G0W0@PBE calculations in VASP 6.6.1 are used to find the shear strain between [110] and [001] that gives BAs (zinc blende) a band gap of 1.78 eV. A result within 0.01 eV counts as a match. The crystal structures had been relaxed with PBEsol before these calculations. Calculations can be run at 0, +1.12, +2.25 and +3.38 % and at no other settings.

First run: 1.72 eV at +1.12 %. The result is too low. With only one point, the direction is unknown. A second run at 0 % gives 1.78 eV. This lies close enough to the target of 1.78 eV. The search stops after two runs.